# Identification of a crystal with a prescribed density of states near the Fermi level among crystals of space group P2/m

Calculations with LDA in FLEUR are performed on one candidate at a time to find which of 8 crystals of space group P2/m has a density of states near the Fermi level of 0.156 states/eV per atom, within 0.010 states/eV per atom. The calculations were carried out on structures that had already been relaxed with r2SCAN+D3(BJ). Each candidate's mean atomic mass, already known, is given in the table below.

\begin{tabular}{lr}
\hline
candidate & mean atomic mass (u) \\
\hline
TaSnS4 & 71.3 \\
GeSnSe4 & 84.5 \\
TiPtTe4 & 125.6 \\
TaPtS4 & 84.0 \\
HfNbSe4 & 97.9 \\
ZrTiSe4 & 75.8 \\
GeSeS & 61.2 \\
ZrNbTe2S2 & 83.9 \\
\hline
\end{tabular}

The choice of candidates was guided by earlier results for crystals of space group P2/m, according to which those with a higher mean atomic mass mostly show a higher density of states near the Fermi level.

1. A value of 0.544 states/eV per atom is found for the first candidate, TaPtS4.
2. To lower the result, a crystal with a lower mean atomic mass is selected: TaSnS4 (71.3 u). Its calculation yields 0.411 states/eV per atom.
3. The value is too high, and GeSeS, having a lower mean atomic mass of 61.2 u, is therefore examined. It gives 0.151 states/eV per atom.

The target of 0.156 states/eV per atom is reached by GeSeS, which gives 0.151 states/eV per atom.